Crystals of three elements screened for maximum zone-centre phonon frequency without LO shift

We look for a maximum zone-centre phonon frequency without LO shift of 235 cm⁻¹, within 10 cm⁻¹, among 8 crystals of three elements. Each candidate gets its own PBEsol calculation in VASP.

Below are the candidates with their mean nearest-neighbour distance, taken from earlier calculations.

```
candidate  structure  mean nearest-neighbour distance (Å)
ScInO2      P6_3/mmc                                 2.14
Al4AsP3         Amm2                                 2.38
AlInP2        Pmn2_1                                 2.40
Sr2PBr          R-3m                                 3.06
Al2Ni2Cu      I4/mmm                                 2.44
In2TeO2       I4/mmm                                 2.41
Cu2PtRh       P4/mmm                                 2.55
VWSi4         P4/mmm                                 2.54
```

Among crystals of three elements, those with a larger mean nearest-neighbour distance mostly have a lower maximum zone-centre phonon frequency without LO shift. We use this trend to choose the next candidate. Al4AsP3 is calculated first and gives 426 cm⁻¹. This is too high. The next candidate should have a larger mean nearest-neighbour distance. Cu2PtRh, at 2.55 Å, gives 242 cm⁻¹. Its result lies within the tolerance of the target value, 235 cm⁻¹. This crystal is the one sought.